Among 11 films that contain lanthanum, I look for an electron affinity of 1.089 eV within 0.100 eV. Each candidate is calculated in turn with LDA in CP2K. For the crystal structures, I relied on a prior relaxation performed with PBE.

For each candidate, earlier calculations provide the band gap, which I list below.

| candidate | crystal structure | film | band gap (eV) |
|---|---|---|---|
| La2MgTiO6(010) | P2_1/c | 11.3 Å | 2.89 |
| LaInCu2O4(010) | C2/m | 7.3 Å | 1.30 |
| LaB5C(110) | P4mm | 5.9 Å | 0.24 |
| LaOF(110) | half-Heusler | 8.2 Å | 4.00 |
| La2SO6(001) | C2/c | 8.1 Å | 4.06 |
| LaBO3(010) | P2_1/m | 7.7 Å | 3.62 |
| KLaTi2O6(100) | I-42m | 11.1 Å | 2.28 |
| LaAl2BiO6(100) | I-42m | 10.7 Å | 2.35 |
| La2O3(0001) | P-3m1 | 6.2 Å | 3.73 |
| LaAlO3(100) | I4/mcm | 5.4 Å | 3.57 |
| LaYO3(010) | P2_1/m | 5.7 Å | 2.54 |

For films that contain lanthanum, earlier results indicate that the electron affinity is mostly smaller where the band gap is larger. This guides my choice.

1. I begin with LaInCu2O4(010) and find an electron affinity of 3.378 eV.
2. The result exceeds the target. I therefore choose LaAlO3(100), whose band gap is larger at 3.57 eV, and obtain 2.422 eV.
3. With the result above the target, I move to La2SO6(001), whose band gap of 4.06 eV is larger. The calculation gives 1.147 eV.

The value agrees with 1.089 eV within the tolerance, so this crystal is the answer to the search.